We look for the pressure that brings the density of GaSe (P6_3/mmc) to 5.46 g/cm³, with a tolerance of 0.01 g/cm³. Each run uses LDA in GPAW. You can run the calculation only at 0, 0.5, 1 and 1.5 GPa.

You start at 0.5 GPa and obtain 5.32 g/cm³.
So far the result is too low. We know that pressure raises the density. This tells us which side to search, and the next run uses 1 GPa, which gives 5.39 g/cm³.
Drawing a straight line through the last two results puts the target near 1.50 GPa. The run at 1.5 GPa, the nearest setting, gives 5.45 g/cm³.
This lies within the tolerance, so the search stops.